Which of these 12 crystals of space group P4/nmm has an elastic constant C11 of 198.23 GPa, within 20.00 GPa? To find out, I calculate the elastic constant C11 for one candidate at a time with PET-OMAD-S in UPET 0.3.1.

Here is the volume per atom of each candidate, as known from earlier calculations:

\begin{tabular}{lr}
\hline
candidate & volume per atom (Å³) \\
\hline
BaICl & 34.257 \\
CsLiS & 24.966 \\
CsLiTe & 33.773 \\
YCuAsP & 17.184 \\
WMo & 15.521 \\
TaPdGe & 16.425 \\
CaSiBN & 12.492 \\
CsLiSe & 27.917 \\
RuWN & 11.385 \\
TiAl4Cu & 17.729 \\
CaZnSbF & 19.387 \\
CaZnAsF & 16.901 \\
\hline
\end{tabular}

The choice was guided by earlier results for crystals of space group P4/nmm, where those with a larger volume per atom mostly had a lower elastic constant C11.

Starting with BaICl, the result was 39.58 GPa.

That is too low, so the next candidate has a smaller volume per atom: CsLiSe, with 27.917 Å³. It gave 39.43 GPa.

Against the rule of thumb, CsLiSe took the result further from the target. So the volume per atom is only part of the picture, and the search continues. Since the result is below the target, I moved to a smaller volume per atom and took CaZnSbF (19.387 Å³), which gave 108.02 GPa.

The value is too low, so the next choice was WMo, whose volume per atom is smaller at 15.521 Å³. It came out at 436.73 GPa.

The linear estimate from the last two results is a volume per atom of about 18.326 Å³. The remaining candidate nearest to that is TiAl4Cu, at 17.729 Å³, and it gave 104.33 GPa.

A straight line through the last two results puts the target at a volume per atom of about 17.105 Å³. Of the candidates left, YCuAsP comes nearest, at 17.184 Å³, and it gave 198.03 GPa.

Since that is close enough to 198.23 GPa, this crystal is the one the search was meant to find, and the search ends after six runs.